**Tuning the change in volume per atom of CuAg5As2S8 (C2) by pressure**

We search for the pressure that brings the change in volume per atom of CuAg5As2S8 (C2) to -1.90 %, with a tolerance of 0.10 %. Each run uses SevenNet-0 in SevenNet 0.13.0. The calculations can be set up for the following settings and no others: 0.5, 1, 1.5 and 2 GPa.

At 2 GPa, the first calculation yields -3.74 %.

The first result, taken at an end of the range, was too low. This leaves only one direction open. Running with 1 GPa gives -1.95 %.

This falls within the tolerance. The search is complete after two runs.